Sought is a crystal among 8 crystals of space group Cmmm that contain carbon whose lattice parameter a lies within 0.0100 Å of 6.0687 Å. Calculations use GFN1-xTB in tblite 0.8.0, one candidate after another.

Already available for every candidate is its mean atomic mass:

| candidate | mean atomic mass (u) |
|---|---|
| V4C3 | 34.3 |
| ScTi3C4 | 29.6 |
| Ti8CN7 | 30.8 |
| Ti4C3 | 32.5 |
| Ti4C3O | 30.4 |
| Ti4CN3 | 30.7 |
| V4C3O | 32.0 |
| Ti3CN2 | 30.6 |

Guide for the choice: in earlier results for crystals of space group Cmmm that contain carbon, the lattice parameter a is mostly smaller where the mean atomic mass is higher. For Ti4CN3, the first candidate, the calculation gives 5.9585 Å. To bring the value up, Ti4C3O is taken next, since its mean atomic mass is lower (30.4 u). The result is 6.0563 Å. Below the target: a lower mean atomic mass is needed, and ScTi3C4, at 29.6 u, gives 6.0671 Å. That matches the target of 6.0687 Å, and the search stops after three runs.